Objective: identify which of 13 crystals of two elements has a minimum direct gap of 2.353 eV, within 0.200 eV. The minimum direct gap is calculated with PBE+D3(BJ) in Quantum ESPRESSO, one candidate at a time. Each candidate's mean atomic mass is available in advance, as listed:

| candidate | structure | mean atomic mass (u) |
|---|---|---|
| ZnCl2 | Pna2_1 | 45.4 |
| NaCl | rock salt | 29.2 |
| H2O | C222_1 | 6.0 |
| Sb2S3 | Pnma | 67.9 |
| CdF2 | P-3m1 | 50.1 |
| ZnS | wurtzite | 48.7 |
| AlN | zinc blende | 20.5 |
| BaO | NiAs type | 76.7 |
| La2Se3 | R-3m | 102.9 |
| HgTe | P3_221 | 164.1 |
| BaCl2 | Pnma | 69.4 |
| RbBr | rock salt | 82.7 |
| Li2S | antifluorite | 15.3 |

For crystals of two elements, earlier results show that those with a higher mean atomic mass mostly have a smaller minimum direct gap. The next candidate is chosen on this basis.

1. Starting with Li2S, the calculated minimum direct gap is 4.624 eV.
2. The result is above the target, so the next candidate has a higher mean atomic mass: BaO, at 76.7 u. It gives 2.496 eV.

The target of 2.353 eV is met by this crystal, and the search stops here.